The target is a density of 4.489 g/cm³ for NaSr2OsS6 (Fm-3m), within 0.020 g/cm³. To find the pressure that gives it, runs with PBEsol in VASP 6.6.1 were made. For this search, the permitted settings are 0, 1.5, 3 and 6 GPa and no others.

At 0 GPa, the first run gives 4.368 g/cm³. So far the value is too low. Since pressure raises the density, the next setting lies on the side that corrects this, and 3 GPa gives 4.583 g/cm³. According to a straight line through the last two runs, about 1.7 GPa should meet the target. The run at 1.5 GPa, the closest setting, gives 4.481 g/cm³. With this, the search is complete after three runs.